### Determination of the pressure that gave W2Se3S (P-3m1) the wanted lattice parameter a

The task was to find the pressure at which the lattice parameter a of W2Se3S (P-3m1) reached 3.2314 Å, within 0.0007 Å. This was determined with PET-OMat-S+D3(BJ) calculations in UPET 0.3.1. Runs were possible only at 0, 0.5, 1 and 1.5 GPa.

At 0 GPa, the initial run yielded 3.2457 Å. It was known that pressure usually shortens the lattice parameters. As the current value was too high, the search moved to 0.5 GPa, which gave 3.2408 Å. The last two runs, joined by a straight line, indicated about 1.46 GPa. At 1.5 GPa, the closest available, the result was 3.2314 Å. This was within the tolerance, and the search ended after three runs.